Which of 13 crystals of space group R-3m has an entropy at 298 K of 39 J/(K·mol of atoms), within 1 J/(K·mol of atoms)? We calculate the entropy at 298 K one candidate at a time with r2SCAN in VASP. Earlier calculations give the mean nearest-neighbour distance of each candidate, listed below.

```
candidate  mean nearest-neighbour distance (Å)
Ir                                        2.71
Rh                                        2.68
MgHgO2                                    2.02
Cu                                        2.53
CoPtO2                                    1.92
ScInTe2                                   3.06
ZrAl2B6                                   1.99
Pd                                        2.76
GaSb                                      2.57
Zr2AlB6                                   2.01
InBiTe2                                   3.21
CaHgO2                                    2.08
CoPdO2                                    1.92
```

Since earlier results for crystals of space group R-3m mostly pair a larger mean nearest-neighbour distance with a higher entropy at 298 K, we choose candidates accordingly. Our first calculation, for Rh, yields 33 J/(K·mol of atoms). The value is too low, and Pd, having a larger mean nearest-neighbour distance of 2.76 Å, is therefore examined. It gives 38 J/(K·mol of atoms). The search ends here, since this crystal is the one that matches 39 J/(K·mol of atoms).